### Finding the pressure that gives Re (hcp) a chosen density

We look for the pressure that brings the density of Re (hcp) to 21.32 g/cm³, allowing a tolerance of 0.03 g/cm³. The calculations use r2SCAN in GPAW. Calculations are available only at 0, 2.5, 5 and 10 GPa, so the answer has to be one of these settings.

A first calculation at 0 GPa yields 21.16 g/cm³. At present the result is too low. We know that pressure raises the density, and this points towards 2.5 GPa. That setting gives 21.30 g/cm³. This lies within the tolerance, so 21.32 g/cm³ counts as reached after two runs in total.